# Screening crystals that contain barium for a target maximum zone-centre phonon frequency without LO shift

Target: a maximum zone-centre phonon frequency without LO shift of 116.3 cm⁻¹, within 10.0 cm⁻¹, among 9 crystals that contain barium. Calculations run one candidate at a time, with PBE+D3(BJ) in Quantum ESPRESSO.

Volume per atom of each candidate, from earlier calculations:

```json
[
  {"candidate": "BaCl2", "structure": "CdI2 type", "volume per atom (Å³)": 35.0},
  {"candidate": "BaI2", "structure": "P-62m", "volume per atom (Å³)": 40.8},
  {"candidate": "BaCl2", "structure": "fluorite", "volume per atom (Å³)": 32.2},
  {"candidate": "BaCl2", "structure": "P-62m", "volume per atom (Å³)": 28.8},
  {"candidate": "BaCl2", "structure": "Pnma", "volume per atom (Å³)": 29.0},
  {"candidate": "BaBiS2F", "structure": "P4/nmm", "volume per atom (Å³)": 24.5},
  {"candidate": "BaI2", "structure": "CdI2 type", "volume per atom (Å³)": 50.1},
  {"candidate": "BaO2", "structure": "I4/mmm", "volume per atom (Å³)": 16.8},
  {"candidate": "BaI2", "structure": "Pnma", "volume per atom (Å³)": 41.1}
]
```

Earlier results for crystals that contain barium show that those with a larger volume per atom mostly have a lower maximum zone-centre phonon frequency without LO shift. This guides the choice. Starting with BaCl2 (Pnma): 202.2 cm⁻¹. The value lies above the target. A larger volume per atom is called for, and BaCl2 (fluorite), at 32.2 Å³, gives 163.7 cm⁻¹. Following a straight line through the last two results, a volume per atom of about 36.1 Å³ should fit. BaCl2 (CdI2 type), with 35.0 Å³, is the nearest remaining and gives 153.3 cm⁻¹. Linear estimate from the last two results: a volume per atom of about 45.0 Å³. Next is BaI2 (Pnma) (41.1 Å³), the closest left, with 108.8 cm⁻¹. Close enough to 116.3 cm⁻¹, so this crystal is the one looked for.